At which pressure does the density of InCu4Bi (P-6m2) come to 10.38 g/cm³, within 0.06 g/cm³? The question is addressed by calculations with PBE, carried out in GPAW. Runs can be carried out at 0, 4, 8 and 12 GPa, and at no other settings.

The search begins at 0 GPa, where the result is 9.27 g/cm³. It is known that pressure raises the density. With the current value too low, the search therefore continues at 4 GPa, where the result is 9.71 g/cm³. Since the last step did not go far enough, the setting is moved further in the same direction, to 12 GPa, where the result is 10.40 g/cm³. With this value inside the tolerance, no further runs are needed.